The task is to find, among 11 crystals that contain tantalum, one with a density of 14.793 g/cm³, within 0.300 g/cm³. Candidates are calculated one by one with PET-OMAD-S in UPET 0.3.1.

For guidance, here is the known mean atomic mass of each candidate:

```
candidate   structure  mean atomic mass (u)
TaW2           I4/mmm                182.88
TaNbW2Mo2        Amm2                138.91
Ti2Ta2NbC5        R3m                 61.06
TaNbC2          P-4m2                 74.47
TiTaGe2O6       Fm-3m                 47.01
ScTa3Re2         Imm2                160.04
HfTa3CN3        Pm-3m                 96.92
TaNbPb2S4       P-6m2                102.06
TaMo2CN2        P-6m2                 68.81
Ta4NbC5          C2/m                 87.68
TaNbO5           Cmmm                 50.55
```

Earlier work on crystals that contain tantalum links mean atomic mass to density. A higher mean atomic mass mostly comes with a higher density. The choice of candidates follows this.

We start with Ti2Ta2NbC5, which gives 9.613 g/cm³. Too low. Next comes TaNbPb2S4, whose mean atomic mass is higher at 102.06 u. Its result is 7.958 g/cm³. The result for TaNbPb2S4 moved away from the target, against the rule of thumb. So the mean atomic mass is not all that counts. The search continues. Since the result is too low, the next choice is TaW2, with a higher mean atomic mass of 182.88 u. The calculation gives 18.642 g/cm³. Drawing a straight line through the last two points gives a mean atomic mass near 153.76 u. ScTa3Re2, at 160.04 u, is the nearest remaining choice. It yields 15.031 g/cm³. This crystal meets the target. No further candidates are needed.